Tuning the band gap of C (diamond) by strain along [001] under uniaxial stress

For C (diamond), the strain along [001] under uniaxial stress is sought that gives a band gap of 3.806 eV to within 0.030 eV. Each setting is evaluated with PBEsol in Quantum ESPRESSO. Runs can be carried out at 0, +1.5, +3 and +4.5 %, and at no other settings.

Starting at 0 %, the calculation returns 4.062 eV. Because the opening run at the extreme end of the range already produced a value above the target, the search could move in one direction only. At +1.5 % the result was 3.822 eV. With this value inside the tolerance, no further runs are needed.